Our goal here is a static permittivity of 7.8 for BeO (P4_2/mnm), within 0.1. We vary the biaxial strain in the (110) plane and calculate each setting with PBEsol in VASP 6.6.1. Here the calculations cover 0, +1.5, +3 and +4.5 % and no other settings.

We begin with 0 %, which gives 6.9. Starting at an end of the range, we get a value that is too low. That leaves one direction to search in. +3 % comes next and gives 7.4. The linear estimate from the last two runs puts the target at about +5.4 %. So we go to +4.5 %, the nearest setting we have, which gives 7.8. That is within the tolerance, so we stop here after three runs.